Which of 9 crystals that contain barium has an elastic constant C12 of 25.9 GPa, within 3.0 GPa? We calculate the elastic constant C12 candidate by candidate with LDA in VASP. We take the formation energy of each candidate from earlier calculations and collect it in the table below.

```
candidate  structure  formation energy (eV/atom)
Ba2ZrSnO6      Fm-3m                       -3.18
BaLi5         P6/mmm                        0.03
BaLiTeF       P4/nmm                       -2.47
Ba2Pt3O8        R-3m                       -1.60
BaCa2Bi2       P-3m1                       -0.97
Ba2ScTaO6     P4/mmm                       -3.54
BaCl2       fluorite                       -2.81
BaSrZr2O6      Fm-3m                       -3.67
BaS        rock salt                       -2.25
```

Among crystals that contain barium, a higher formation energy has mostly gone together with a lower elastic constant C12 in earlier results, and the search makes use of this.

Candidate one is Ba2ScTaO6, which yields 95.3 GPa. Too high. Next comes Ba2Pt3O8, with a higher formation energy of -1.60 eV/atom. We obtain 115.5 GPa. With Ba2Pt3O8 we move away from the target despite its formation energy. We keep searching. Since the result is too high, we go to a higher formation energy: BaLi5, at 0.03 eV/atom, gives 9.5 GPa. Since the result is too low, we go to a lower formation energy: BaCa2Bi2, at -0.97 eV/atom, gives 25.4 GPa. The target is met by BaCa2Bi2, with 25.4 GPa. In total we use four runs.